Finding the right strain along [010] under uniaxial stress for a chosen minimum direct gap in Al2AsP (Pmn2_1)

At which strain along [010] under uniaxial stress does the minimum direct gap of Al2AsP (Pmn2_1) reach 1.474 eV, within 0.010 eV? Calculations with vdW-DF-cx in SIESTA 5.4.2 can answer this. The crystal structures were relaxed beforehand with a different method, PBEsol. Runs were possible at a fixed set of settings only. These were -2.4, -1.2, 0, +1.2 and +2.4 %.

A first calculation at 0 % gives 1.634 eV.

That is too high. One run does not show which way to go, so we try -2.4 %. It gives 1.477 eV.

The target is reached, and the search ends after two runs.